Calculations with PBE in GPAW 26.7.0 were run on one candidate at a time to find which of 11 crystals that contain tungsten had a formation energy of -1.624 eV/atom, within 0.070 eV/atom. The table below gives the known mean atomic mass of each candidate.

| candidate | structure | mean atomic mass (u) |
|---|---|---|
| WBiAs | Pmn2_1 | 155.91 |
| WMo3N4 | P-6m2 | 65.96 |
| Nb2WMo3 | Cmm2 | 109.58 |
| VWGe2 | Pmm2 | 95.01 |
| CrWO6 | P4/n | 41.48 |
| Cs2HfWCl6 | P-3m1 | 84.09 |
| WMoSi2Ge2 | P4mm | 80.20 |
| CrW2TeO12 | Pm | 46.20 |
| WTeO6 | I4/m | 50.93 |
| NbAlW2 | Heusler | 121.89 |
| WSBr | F-43m | 98.60 |

For crystals that contain tungsten, earlier results indicated that formation energy mostly rose with mean atomic mass, with a higher mean atomic mass giving a higher formation energy. Candidates were chosen accordingly.

The search began with VWGe2, whose formation energy came out as 0.043 eV/atom.

The value was too high. The search moved to a lower mean atomic mass with CrWO6 (41.48 u), which gave -1.759 eV/atom.

The last two results, joined by a straight line, suggested a mean atomic mass of about 45.49 u. The next run was therefore for CrW2TeO12, at 46.20 u, and gave -1.578 eV/atom.

The tolerance was met with this crystal, and the search ended.